The goal is a mean nearest-neighbour distance of 2.6939 Å, within 0.0004 Å, for CuAu (P4/mmm). The setting to adjust is the biaxial strain in the (001) plane, and each run uses PBEsol in VASP. Runs can only be set up at the following settings: -1, -0.5, 0, +0.5 and +1 %.

The first run, at 0 %, gives 2.6916 Å. The value is too low. One run alone does not tell the direction, so we try −1 % next and get 2.6959 Å. A straight line through the last two runs reaches the target at about −0.53 %. The nearest available setting is −0.5 %, which gives 2.6940 Å. The target of 2.6939 Å is now met within the tolerance, and the search is complete.